Screening crystals of three elements for a target elastic constant C12

Using CP2K with optB88-vdW, 14 crystals of three elements are screened one at a time for an elastic constant C12 of 12.8 GPa, within 3.0 GPa. From earlier calculations, the mean nearest-neighbour distance of each candidate is:

```
candidate         structure  mean nearest-neighbour distance (Å)
CaTiO3     cubic perovskite                                2.099
HfSeS                  P3m1                                2.597
As2Te2Se               R-3m                                2.865
Al2PN                  P3m1                                2.036
SnSeS                  P3m1                                2.698
TiSeS                  P3m1                                2.476
ZnPbSe2                P3m1                                2.622
HfSnS4                P-3m1                                2.587
HfTiC2               P4/mmm                                2.249
ZnGeP2                I-42d                                2.378
Al4As3P               P-43m                                2.434
Ge3I4Br2              P-3m1                                3.011
SrSnO3     cubic perovskite                                2.231
Rb2PtH4              I4/mmm                                2.039
```

Guided by earlier results for crystals of three elements, where a larger mean nearest-neighbour distance mostly came with a lower elastic constant C12, the search picks candidates accordingly. A first calculation for CaTiO3 returns 100.4 GPa. That is too high, so a crystal with a larger mean nearest-neighbour distance is next: As2Te2Se, with a mean nearest-neighbour distance of 2.865 Å. It gives 21.1 GPa. Drawing a straight line through the last two points places the target near a mean nearest-neighbour distance of 2.945 Å. Ge3I4Br2 (3.011 Å) is nearest among those left and gives 13.2 GPa. This is the crystal the search was looking for, so it ends here.